Finding a wanted density among crystals of space group Cmcm

Using VASP with rev-vdW-DF2, we go through 9 crystals of space group Cmcm, one at a time, to find a density of 11.0 g/cm³ within 0.1 g/cm³.

Here are the candidates together with their known mean atomic mass.

```
candidate  mean atomic mass (u)
CoGeH3                       27
GaIn2N3                      57
Sn3SO6                       48
B2SbP3                       39
AgBiTeCl2                   103
CoSbH3                       37
GaB2N3                       22
CuBiCl2O                     72
FeBi                        132
```

We let earlier results for crystals of space group Cmcm guide the choice. In those, the ones with a higher mean atomic mass mostly have a higher density.

We start with GaIn2N3, whose density comes out as 6.9 g/cm³. With the result below the target, the next choice is FeBi, which has a higher mean atomic mass of 132 u. Its result is 11.0 g/cm³. That meets the target of 11.0 g/cm³, and this crystal is the one we were after.